How the strain along [100] under uniaxial stress controls the band gap of GeSnO4 (Cmmm)

Our question concerns GeSnO4 (Cmmm): what strain along [100] under uniaxial stress brings its band gap to 1.113 eV, give or take 0.020 eV? To find out, we run LDA calculations in CP2K 2026.2. The calculations in this exercise can only be run at the following settings: 0, +1.5, +3 and +4.5 %.

At 0 %, where we start, the calculation gives 1.233 eV.

Since the first run already sat at an end of the range and came out too high, the search can only move the other way. +3 % gives 1.013 eV.

If we draw a straight line through the two most recent results, it meets the target near +1.6 %. We therefore run at +1.5 %, the closest setting we can use, and get 1.118 eV.

This result is within the tolerance, which completes the search.